The aim is to determine at which pressure the band gap of SrS (rock salt) reaches 3.91 eV, within 0.01 eV. This is addressed with calculations at the G0W0@PBE level in VASP. Prior to these calculations, the structures had been relaxed with r2SCAN. Calculations are available only at 0, 1.5, 3 and 6 GPa.

At 6 GPa, the starting point, the calculation gives 3.71 eV.

A value that is too low at the very edge of the range leaves only one direction open. Accordingly, 3 GPa is tried next, with a result of 3.84 eV.

The last two results, joined by a straight line, point to about 1.4 GPa. The nearest available setting is used, at 1.5 GPa, and gives 3.91 eV.

The value is thus close enough to the target of 3.91 eV, and the search concludes.